**Which of the crystals of space group P6_3/mmc meets an elastic constant C11 target**

Of 14 crystals of space group P6_3/mmc, which reaches an elastic constant C11 of 58.58 GPa (tolerance 10.00 GPa)? Each candidate is calculated in turn with WC in SIESTA.

Candidates and their volume per atom from prior calculations:

```
candidate  volume per atom (Å³)
Pd                       14.652
RbTlTe2                  36.755
ZrAs                     20.082
Ag                       16.859
C                         5.769
BaAgBi                   32.149
Li3As                    16.154
Si                       20.371
LaCuO2                   17.798
Ba3AgN                   31.783
Li3P                     14.844
BaTiTe3                  30.992
LuMg2                    24.545
Li3Sb                    19.722
```

Earlier results for crystals of space group P6_3/mmc show that a larger volume per atom mostly goes with a lower elastic constant C11. This guides the choice of the next candidate. First run on Pd: 274.58 GPa. Since the value is above the target, Si follows, with its larger volume per atom of 20.371 Å³. It gives 180.97 GPa. From a linear estimate the target lies at a volume per atom of about 27.848 Å³. BaTiTe3, with 30.992 Å³, comes nearest of those left and gives 60.85 GPa. That matches the target within tolerance. The search ends with this crystal.